The aim is to find the biaxial strain in its plane at which SrBi2O4 (single layer) has a mean nearest-neighbour distance of 2.180 Å, to within 0.001 Å. Calculations use PBE in SIESTA. We can run the calculation at -0.75, 0, +0.75 and +1.5 %, but not at any other setting.

The first run, at 0 %, gives 2.187 Å.

The first value is too high, and one point gives no direction. The run at -0.75 % returns 2.191 Å.

Drawing a straight line through the last two points gives about +1.31 %. The nearest setting we can use, +1.5 %, yields 2.180 Å.

The result is close enough to 2.180 Å, and no further runs are needed.